## Selecting from crystals that contain copper a crystal of given Young's modulus

Which of 14 crystals that contain copper attains a Young's modulus of 181.9 GPa, within a tolerance of 5.0 GPa? Candidates are calculated in turn, at the PET-OMat-S level in UPET 0.3.1.

From earlier work, the volume per atom is available for each of the candidates, and is collected in the following table.

```
candidate	volume per atom (Å³)
Al7Co2Cu3Ru2 (P4mm)	12.9
VCu4O4 (I-4)	11.7
CoCu (NiAs type)	11.3
NaCuSe (P4/nmm)	19.2
NbCu3Se3S (R3m)	22.5
Al5Cu5Ru2 (R3)	13.5
In5Cu3 (Pm)	20.7
TaCu5 (C2/m)	13.0
Ba2Cu3As2O2 (I4/mmm)	18.7
Al5Cu3Ir (Imm2)	14.8
TaAlCu2 (P4mm)	14.2
InCuSeS (C2)	23.6
Cu4Ru (R-3m)	12.4
Li2CuSn (F-43m)	15.6
```

The choice is guided by earlier results for crystals that contain copper, in which the Young's modulus is mostly lower where the volume per atom is larger.

The calculation for NbCu3Se3S, the first candidate, yields 56.6 GPa. The value lies below the target, and Cu4Ru, whose volume per atom of 12.4 Å³ is smaller, is tried next. The result is 170.8 GPa. Joining the last two results by a straight line suggests a volume per atom near 11.4 Å³. Among those left, CoCu (11.3 Å³) is the nearest and gives 180.0 GPa. This crystal therefore meets the requirement, and the search is complete.